The aim is to find the strain along [001] under uniaxial stress that gives Ba2TaBiO6 (Fm-3m) a density of 7.80 g/cm³, within 0.01 g/cm³. This is worked out with a series of calculations using PBE in VASP. Results can be obtained for -2, -1, 0, +1 and +2 % and nothing in between.

At 0 %, the first calculation comes out at 7.70 g/cm³. Physics gives a clear hint here, since stretching a crystal usually lowers its density. As the value so far is too low, the next step is -1 %, which yields 7.75 g/cm³. The linear estimate from the last two runs is about -2.0 %. The nearest setting to that is -2 %, and the run there gives 7.79 g/cm³. That is close enough, and the search ends.

All of the runs mentioned so far are collected below, in the order they were done.

```
strain (%)  density (g/cm³)
0                      7.70
-1                     7.75
-2                     7.79
```